Task: find the biaxial strain in the (001) plane at which the density of ZrCo2 (cubic Laves) reaches 8.613 g/cm³, within 0.009 g/cm³. Calculations use r2SCAN in VASP 6.6.1. The run grid is fixed at 0, +0.5, +1 and +1.5 %. Points between these settings cannot be run.

The first run is at 0 %. It gives 8.683 g/cm³. The last result was too high. The next step follows because stretching a crystal usually lowers its density. It is +0.5 %, which gives 8.639 g/cm³. By a straight line through the last two results, the target lies at about +0.80 %. Closest setting: +1 %. It gives 8.596 g/cm³. The target 8.613 g/cm³ sits between the results for +0.5 % and +1 %. These settings are neighbours, and no setting lies between them. Neither result is within the tolerance. Best result: 8.596 g/cm³, from +1 %. Estimated crossing point on a straight line: about +0.80 %.

Table of all runs, in the order performed:

```
strain (%)  density (g/cm³)
0                     8.683
0.5                   8.639
1                     8.596
```